# Finding the share of In replaced by Sc that gives InCuO2 (R-3m) the transverse speed of sound we want

I searched for the share of In replaced by Sc at which the transverse speed of sound of InCuO2 (R-3m) is 2.531 km/s, give or take 0.040 km/s, using PBEsol in the unnamed plane-wave code. Keep in mind that the calculations can only be done at 0, 33.3, 66.7 and 100 %.

The run at 100 % came first, with 3.184 km/s. After the first result came back too high at an end of the range, the search could only go one way. 66.7 % was next in line and returned 2.784 km/s. From a linear estimate through the last two runs, the target should be at about 46 %. At 33.3 %, the nearest available setting, the result was 2.544 km/s. With that, the target of 2.531 km/s is met within the tolerance, and the search is done.